This report covers a search for the biaxial strain in the (001) plane that gives HfO2 (rutile) a minimum direct gap of 3.87 eV within 0.01 eV, based on PBE calculations in FLEUR. Runs can only be made at the following settings: 0, +1.2, +2.4 and +3.6 %.

Run 1 at 0 %: 3.95 eV. With +1.2 %, the next run gives 3.87 eV. This follows from the first run, which used the outermost setting and returned a value that was too high, so only one side of the range was left to search. This agrees with the target within tolerance, which ends the search.